Crystals that contain silicon screened for formation energy

Among 10 crystals that contain silicon, the target is a formation energy of −0.449 eV/atom to within 0.100 eV/atom. Calculations use PBEsol in the unnamed plane-wave code and treat one candidate at a time. For each candidate, the volume per atom is known from earlier calculations:

| candidate | structure | volume per atom (Å³) |
|---|---|---|
| Si2Ge | Cm | 20.85 |
| Ir4SiGe | P-6m2 | 13.87 |
| Nb4SiC3 | P6_3/mmc | 12.33 |
| Si3Ge4Pb | R3m | 23.48 |
| Si5C | P3m1 | 16.53 |
| La3Si2N3O4 | I-4m2 | 11.65 |
| Ti3Ta3Si4 | Amm2 | 15.07 |
| CoNiSiGe | Pm | 12.24 |
| WSiGe | I4mm | 14.13 |
| HfSiO4 | I4_1/amd | 10.77 |

Earlier results for crystals that contain silicon show that those with a larger volume per atom mostly have a higher formation energy. This guides the choice of candidates.

Candidate 1, Si2Ge, yields 0.010 eV/atom. That is too high, so a crystal with a smaller volume per atom comes next: Si5C, with a volume per atom of 16.53 Å³. It gives 0.267 eV/atom. The result for Si5C moved away from the target, against the rule of thumb, so the volume per atom is not all that counts. The search continues. To bring the value down, Ir4SiGe is chosen for its smaller volume per atom of 13.87 Å³. It yields −0.173 eV/atom. A straight line through the last two results puts the target at a volume per atom of about 12.20 Å³. Of the remaining crystals, CoNiSiGe comes nearest (12.24 Å³) and gives −0.479 eV/atom. This crystal meets the target of −0.449 eV/atom, and the search stops here.